Calculations with PBE in CP2K 2026.2 determine at which biaxial strain in the (001) plane the Fermi velocity of FePt (P4/mmm) comes to 4.569 ×10⁵ m/s within 0.040 ×10⁵ m/s. The available settings are limited to -1.6, -0.8, 0, +0.8 and +1.6 %.

The search begins at +0.8 %, which gives 4.760 ×10⁵ m/s.

Since one run alone does not reveal the direction and the value is too high, we try +1.6 % next and obtain 4.543 ×10⁵ m/s.

This value is within the tolerance, which ends the search.